## Finding the share of La replaced by Bi at which LaInO3 (Pnma) reaches a wanted lattice parameter a

Using VASP with r2SCAN, we search for the share of La replaced by Bi at which the lattice parameter a of LaInO3 (Pnma) equals 6.0234 Å, allowing 0.0040 Å. Runs can be performed at 0, 25, 50, 75 and 100 %, but not at any intermediate setting.

We start at 50 %, which gives 6.0111 Å.

Too low so far. To see which way to move, we add a run at 100 %, giving 6.0459 Å.

The last two runs suggest, on a straight line, a setting of about 68 %. We use 75 % and get 6.0257 Å.

This is within the tolerance, so the search ends here after three runs.